## Matching a set band gap within crystals that contain aluminium

For 12 crystals that contain aluminium, the question is which one has a band gap of 1.28 eV, give or take 0.10 eV. The band gap of each candidate is calculated in turn with PBE+D3(BJ) in VASP. The geometries come from an earlier relaxation with PBEsol. The following table lists the known mean atomic mass of each candidate.

| candidate | structure | mean atomic mass (u) |
|---|---|---|
| Al5In2AsP6 | Cm | 44.67 |
| Al2SiGeO7 | Cm | 24.24 |
| Al2GaSb2As | Imm2 | 73.69 |
| Al3As2P | Imm2 | 43.63 |
| AlGa2In2As5 | R3m | 77.07 |
| AlIn3As4 | Cm | 83.89 |
| LaAlO3 | R-3c | 42.78 |
| Al2AsP | P-4m2 | 39.96 |
| Na3AlP2 | Ibam | 26.32 |
| Al3Sb2P | Imm2 | 59.24 |
| Al2Cu3 | C2/m | 48.92 |
| Al5In2SbAsP5 | Cm | 51.15 |

Guided by earlier results for crystals that contain aluminium, the search assumes that a higher mean atomic mass mostly means a smaller band gap. The search begins with AlIn3As4, which gives 0.21 eV. Too low. The search turns to Al2GaSb2As, whose mean atomic mass of 73.69 u is lower, and finds 0.57 eV. Following a straight line through the previous two results, a mean atomic mass of about 53.57 u should hit the target. The candidate nearest to that is Al5In2SbAsP5 (51.15 u), giving 0.90 eV. Drawing a straight line through the last two points, the target lies near a mean atomic mass of 25.19 u. The closest candidate left is Al2SiGeO7, at 24.24 u, with a result of 3.72 eV. A linear estimate from the last two results gives a mean atomic mass of about 47.52 u. With 48.92 u, Al2Cu3 is the closest of the remaining crystals, and it yields 0.00 eV. The last two results, joined by a straight line, point to a mean atomic mass near 40.43 u. Next is Al2AsP, whose mean atomic mass of 39.96 u is the closest remaining. The result is 1.24 eV. With this result, the search has found its crystal.